The aim of this series is to determine at which pressure the minimum direct gap of YOF (P4/nmm) reaches 5.24 eV, within 0.01 eV. Calculations with PBEsol in the unnamed plane-wave code are used to answer this. Only the settings -2, -1, 0, 0.3, 0.7, 1.5, 3, 5, 7.5 and 10 GPa are open to calculation in the present work.

The initial run was made at 0 GPa and produced 5.29 eV. The value exceeds the target, but from one run it cannot be told which way to go. A second calculation at 5 GPa was carried out for this reason and yielded 5.39 eV. A linear estimate from the last two results places the target at about −2.50 GPa. The run was made at −2 GPa, the closest setting available, and yielded 5.23 eV. This lies within the tolerance of the target, and the search is concluded after three runs.